The task was to find the pressure at which the mean nearest-neighbour distance of YS (rock salt) reached 2.7544 Å, within 0.0009 Å. This was answered with calculations using PBE in CP2K 2026.2. Only the settings 0, 0.5, 1 and 2 GPa were accessible to the calculations.

The first run, at 0 GPa, gave 2.7639 Å.

The result was too high, and it is known that pressure usually brings the atoms closer together. The search therefore moved to 1 GPa, which gave 2.7545 Å.

This was within the tolerance, and the search ended there.